Which of 8 crystals of space group Pmmm that contain tungsten has a longitudinal speed of sound of 4.80 km/s, within 0.06 km/s? We calculate longitudinal speed of sound for one candidate at a time, at the MACE-MPA-0 level with MACE. Below, the candidates are listed with their known mean atomic mass.

| candidate | mean atomic mass (u) |
|---|---|
| ReW6Mo | 173 |
| TaRu2W | 142 |
| Hf3WO8 | 71 |
| CoIrRuW | 134 |
| HfWSiGe | 116 |
| Ta3W5 | 183 |
| CoNiW2 | 121 |
| Zr2Al12WMo | 49 |

Within crystals of space group Pmmm that contain tungsten, previous results link a higher mean atomic mass mostly to a lower longitudinal speed of sound. The next candidate is chosen with this in mind.

Starting with Hf3WO8 yields 6.19 km/s. Next is TaRu2W, whose mean atomic mass of 142 u is higher. Its result is 4.76 km/s. The result matches the target of 4.80 km/s, so this crystal is the one sought.